## Setting the maximum zone-centre phonon frequency without LO shift of C (diamond) by adjusting the shear strain between [110] and [001]

Using PBEsol in VASP 6.6.1, we look for the shear strain between [110] and [001] that brings the maximum zone-centre phonon frequency without LO shift of C (diamond) to 1357 cm⁻¹, within 4 cm⁻¹. We can run calculations at 0, +1.5, +3 and +4.5 % and at no other settings.

The first run, at 0 %, gives 1306 cm⁻¹. The first run used the setting at one end of the range, and its value came out too low. That leaves only the settings on one side, so +3 % is tried next. It gives 1345 cm⁻¹. Drawing a straight line through the last two results puts the target at roughly +3.9 %. We therefore run at +4.5 %, the closest setting available, and get 1364 cm⁻¹. The target of 1357 cm⁻¹ sits between the values for the adjacent settings +3 % and +4.5 %, and neither lies within the tolerance. The search therefore stops with no setting found. The best of the two is +4.5 %, at 1364 cm⁻¹, and linear interpolation suggests the target would be reached at about +3.9 %.

All of the runs above are collected in the following table, in the order in which they were made.

```
strain (%)	max. phonon at Γ, no LO shift (cm⁻¹)
0	1306
3	1345
4.5	1364
```